Screening films that contain gallium for a target electron affinity

Calculations with LDA in CP2K were made, one candidate at a time, to find which of 12 films that contain gallium reached an electron affinity of 4.00 eV, within 0.05 eV. Before these calculations, the structures had been relaxed using PBEsol.

For each candidate, the band gap from earlier calculations is collected in the table below.

```
candidate          crystal structure    film  band gap (eV)
AlGa2SbAs2(11-20)               P3m1   4.1 Å            1.5
AlGa2N3(11-20)                  P3m1   6.3 Å            1.9
GaIn2As2P(11-20)                P3m1   4.2 Å            1.6
GaInSb2(11-20)                   R3m   4.5 Å            1.0
Ga5As4P(11-20)                   R3m   6.0 Å            0.2
GaInCu2O4(11-20)               P-3m1   7.8 Å            0.2
GaCuSeS(010)                      Cc   3.8 Å            2.0
GaAs(10-10)                 wurtzite  10.4 Å            0.9
AlGa2InSb4(11-20)               P3m1   8.8 Å            0.9
Al2Ga2InP5(100)                I-4m2   3.9 Å            1.7
ScGaO3(100)                     C2/m  18.8 Å            3.4
AlGa3As3P(11-20)                 R3m   6.0 Å            0.2
```

Earlier results for films that contain gallium showed that those with a larger band gap mostly had a smaller electron affinity, and this guided the choice of candidates.

Starting with GaAs(10-10), the electron affinity was found to be 4.07 eV. The value exceeded the target, and GaInSb2(11-20), whose band gap of 1.0 eV was larger, was calculated next. It gave 3.99 eV. The search therefore ended with this crystal, which came within the tolerance of the target.